### Selecting crystals of four elements by band gap

Which of 15 crystals of four elements has a band gap of 2.2 eV, within 0.1 eV? The band gap is calculated with r2SCAN in VASP, one candidate at a time. Earlier calculations give the mean nearest-neighbour distance of each candidate, listed below.

| candidate | mean nearest-neighbour distance (Å) |
|---|---|
| SrSn2PbO6 (P4/mmm) | 2.20 |
| NaSeCN (R3m) | 1.69 |
| AlInBiAs (P3m1) | 2.65 |
| MgMn6Ge3Sn3 (P-6m2) | 2.65 |
| WSnSeS3 (Ima2) | 2.44 |
| TiAlCoNi (P4mm) | 2.50 |
| LaY5Nb2O14 (C2/m) | 2.09 |
| Ta2Nb2AsP3 (Cm) | 2.54 |
| AlGaIn3P5 (C222_1) | 2.46 |
| Cu2HgGeS4 (Ama2) | 2.30 |
| Ba3Hf2TiO9 (P-3m1) | 2.20 |
| ZrTiSn2S8 (C2/m) | 2.50 |
| Ca2TiRuO6 (I4/m) | 2.04 |
| ZrHf2Pb3O9 (Cm) | 2.11 |
| La3ScAl4O12 (Im-3m) | 2.02 |

Within crystals of four elements, earlier results link a larger mean nearest-neighbour distance to a smaller band gap in most cases. Candidates are chosen with this in mind.

1. The search begins with Ta2Nb2AsP3, which gives 0.0 eV.
2. Too low. Next is ZrHf2Pb3O9, whose mean nearest-neighbour distance is smaller at 2.11 Å. Result: 3.5 eV.
3. Linear estimate from the last two results: a mean nearest-neighbour distance of about 2.27 Å. Nearest remaining candidate: Cu2HgGeS4 (2.30 Å). Result: 0.0 eV.
4. Below target, so the search moves to SrSn2PbO6, with a smaller mean nearest-neighbour distance (2.20 Å), and obtains 2.2 eV.

This value matches the target of 2.2 eV within the tolerance, so the search ends with this crystal.